Here we search for one setting. What biaxial strain in the (001) plane brings the density of NiAs2 (Pnnm) to 6.81 g/cm³? We accept any result within 0.01 g/cm³. The runs use CP2K with rev-vdW-DF2. We can only run the calculation at a fixed set of settings. These are 0, +0.8, +1.6 and +2.4 %.

Our starting point is 0 %. There the value is 6.87 g/cm³. So far the value is too high. Since stretching a crystal usually lowers its density, the search moves to +1.6 %. That run gives 6.76 g/cm³. Draw a straight line through the last two runs. It reaches the target at about +0.87 %. The nearest available setting is +0.8 %. It gives 6.81 g/cm³. That is within the tolerance, so the search ends.